The task is to find the biaxial strain in the (001) plane at which HfSiC2 (Cm) has a density of 8.39 g/cm³, to within 0.02 g/cm³. The calculations use LDA in VASP. For this question, results exist at -3, -2, -1 and 0 % only.

The first run, at 0 %, gives 8.20 g/cm³. The value so far is too low. Since stretching a crystal usually lowers its density, the next setting to try is −2 %, which gives 8.43 g/cm³. The results at −2 % and 0 % bracket the target. A run at −1 %, in between, gives 8.31 g/cm³. Between −2 % and −1 %, two adjacent settings, the computed value passes 8.39 g/cm³, but neither result is within the tolerance. −2 % is the closer one, with 8.43 g/cm³. Interpolating linearly, the target would be reached at about −1.7 %.